Finding the biaxial strain in the (0001) plane that gives NaAgBrCl (R3m) the wanted density

For NaAgBrCl (R3m), we search for the biaxial strain in the (0001) plane that gives a density of 4.509 g/cm³, with a tolerance of 0.005 g/cm³. The calculations use PBEsol in Quantum ESPRESSO. The available settings are -1.5, -0.75, 0, +0.75 and +1.5 %. Nothing in between can be computed.

The first setting is 0 %, which gives 4.488 g/cm³. A value that is too low has to be corrected, and because stretching a crystal usually lowers its density, the correction means going to -1.5 %. That run gives 4.537 g/cm³.

A linear estimate from the last two runs points to about -0.64 %. We take -0.75 %, the closest available setting, and get 4.512 g/cm³. The result lies within the tolerance, which completes the search.

The following table gives each run mentioned so far, in the order in which it was made.

| strain (%) | density (g/cm³) |
|---|---|
| 0 | 4.488 |
| -1.5 | 4.537 |
| -0.75 | 4.512 |